Search over biaxial strain in the (001) plane for a chosen band gap of KLaZrTiO6 (I-4)

The question is at which biaxial strain in the (001) plane the band gap of KLaZrTiO6 (I-4) reaches 2.419 eV, within 0.020 eV. This is answered by calculations with PBEsol in GPAW. Calculations can be carried out at -1.5, 0, +1.5 and +3 % only.

Starting at +1.5 %, the result is 2.537 eV. The value is above the target. Since a single run does not show which way to go, a second one was made at −1.5 %, giving 2.799 eV. The linear estimate based on the last two points is about +2.9 %. Since +3 % is the nearest setting that can be used, it was run next and yields 2.418 eV. With this, the tolerance is satisfied and the search was stopped.